Search for the biaxial strain in the (001) plane that sets the strain normal to the plane of CsPbCl3 (cubic perovskite)

We determine, with CHGNet 0.3.0 calculations in the chgnet package, the biaxial strain in the (001) plane that brings the strain normal to the plane of CsPbCl3 (cubic perovskite) to 0.591 % within 0.050 %. The available settings are limited to -1, -0.5, +0.5 and +1 %.

At +1 %, the first run yields -0.452 %.

Given that a crystal that is stretched in a plane usually gets thinner across it and that the present value is too low, the next run uses -0.5 %. Its result is 0.231 %.

The last two runs, joined by a straight line, point to about -1.29 %. At -1 %, the nearest available setting, the result is 0.595 %.

With this result inside the tolerance, the search is complete after three runs.

The table below lists all runs described above, in the order in which they were performed.

| strain (%) | normal strain (%) |
|---|---|
| 1 | -0.452 |
| -0.5 | 0.231 |
| -1 | 0.595 |